We searched for the biaxial strain in the (0001) plane that brings the maximum zone-centre phonon frequency without LO shift of In2CS (P3m1) to 440 cm⁻¹ within 1 cm⁻¹, using MACE-MPA-0 in MACE. No setting other than -1, 0, +1 and +2 % can be run.

At 0 %, the starting value is 445 cm⁻¹. This exceeds the target, but a single run cannot show the direction. At -1 %, the second run yields 451 cm⁻¹. A linear estimate from the last two runs puts the target at about +0.8 %, so we run the closest setting, +1 %, and get 440 cm⁻¹. That matches 440 cm⁻¹ within tolerance, so the search stops here, after three runs.

The table lists every run above in order.

| strain (%) | max. phonon at Γ, no LO shift (cm⁻¹) |
|---|---|
| 0 | 445 |
| -1 | 451 |
| 1 | 440 |